At which biaxial strain in the (001) plane does the strain normal to the plane of Pd3As (I-4) reach -2.861 %, within 0.300 %? This is answered by calculations with r2SCAN in VASP 6.6.1. The setting can take only the values -2, -1, +1 and +2 %, and each run uses one of these.

At -2 %, the starting point, the result is 3.138 %. Result so far: too high. Physical basis for the next step: a crystal that is stretched in a plane usually gets thinner across it. Next setting: +1 %, giving -1.406 %. A straight line through the last two points puts the target near +2.0 %. We run at +2 %, the nearest available setting, and obtain -2.714 %. The result lies within the tolerance of the target value, and the search stops after three runs.